At what share of Sn replaced by Pt does the mean nearest-neighbour distance of SnS2 (CdI2 type) come to 2.57 Å within 0.01 Å? I determined this with PET-MAD-S 1.6+D3(BJ) calculations in UPET 0.3.1. The available runs cover 0, 25, 50, 75 and 100 % and nothing in between.

The first run, at 75 %, gives 2.40 Å. The value is too low. With a single run I cannot tell the direction, so I make a second run at 25 %, which gives 2.47 Å. The last step went the right way but not far enough, so I go further, to 0 %. It gives 2.57 Å. This lies close enough to the target of 2.57 Å, and I stopped after three runs.